## Search over biaxial strain in the (110) plane for a given mean nearest-neighbour distance of TiS2 (Fd-3m)

The aim of this series of runs is to find the biaxial strain in the (110) plane at which the mean nearest-neighbour distance of TiS2 (Fd-3m) reaches 2.353 Å, within 0.001 Å. Each run is a GFN1-xTB calculation in tblite. Because runs are possible only at -2, -1, 0, +1 and +2 %, any setting outside this list lies beyond what the data set can address.

The initial run is made at 0 % and gives 2.359 Å.

The result up to here was too high. Given that stretching a crystal usually moves its atoms apart, the appropriate next setting was −1 %, and it gave 2.353 Å. That result lies close enough to the target of 2.353 Å, and no further runs were needed.